We screened 9 crystals of three elements for a minimum optical phonon frequency of 74.4 cm⁻¹, within 3.0 cm⁻¹, by calculating one candidate at a time with MACE-MPA-0 in MACE.

Values of the volume per atom from earlier calculations were available for all candidates and are given below.

| candidate | structure | volume per atom (Å³) |
|---|---|---|
| TaSnC2 | P-4m2 | 15.65 |
| MgZnO2 | R3m | 12.30 |
| Ga3In2As5 | Imm2 | 26.11 |
| Ta5WN6 | C2/m | 10.72 |
| Fe2Ni3Au3 | P-4m2 | 13.97 |
| Ta3SnSe6 | P6_3/mcm | 24.23 |
| Mn2AsP | Pmn2_1 | 12.93 |
| Ga5InP6 | Cm | 21.84 |
| InAgAu2 | F-43m | 18.99 |

Previous results on crystals of three elements showed the volume per atom and the minimum optical phonon frequency mostly moving in opposite directions, those with a larger volume per atom having a lower minimum optical phonon frequency. This guided the search.

We began with MgZnO2, which gave 118.1 cm⁻¹.

As the result was too high, InAgAu2 followed, with a larger volume per atom of 18.99 Å³. It gave 79.2 cm⁻¹.

To lower the result, we selected Ga5InP6, whose volume per atom of 21.84 Å³ was larger, and obtained 74.6 cm⁻¹.

The candidate Ga5InP6 met the target of 74.4 cm⁻¹ with 74.6 cm⁻¹, after three runs.